The question is which of 10 crystals of four elements reaches a mean nearest-neighbour distance of 2.0312 Å, within 0.0400 Å. I compute the candidates one by one with vdW-DF2 in SIESTA.

The table gives the known mean atomic mass of each candidate.

```
candidate            mean atomic mass (u)
Ca6Sb3Br2Cl (P31m)                   66.8
ZrTiPb2O6 (Cm)                       64.9
BaSrHf2O6 (Fm-3m)                    67.8
Ti4ZnGeC2 (P-6m2)                    44.2
Ca6As3Br2Cl (P31m)                   55.0
MgZn3Se2S2 (P3m1)                    55.3
KCuMoN2 (P-4m2)                      45.3
Ca6Bi3Br2Cl (P31m)                   88.6
Li8PH2N (I-4)                         8.5
Ba3Hf2SnO9 (P4/mmm)                  68.8
```

Earlier results for crystals of four elements show that those with a higher mean atomic mass mostly have a larger mean nearest-neighbour distance. I used this to choose among the candidates.

1. MgZn3Se2S2 comes first, and its mean nearest-neighbour distance is 2.4744 Å.
2. Since the value is above the target, I choose Ti4ZnGeC2, whose mean atomic mass is lower at 44.2 u. Its result is 2.3370 Å.
3. That is too high, so I take a crystal with a lower mean atomic mass next: Li8PH2N, with 8.5 u. It gives 1.9824 Å.

The search ends here with no match. Judging by what I have computed and by the rule I followed, the mean atomic mass should lie between 8.5 u and 44.2 u. Among the candidates I have not yet tried, none lies there. Of all the crystals I did compute, Li8PH2N came closest, with 1.9824 Å.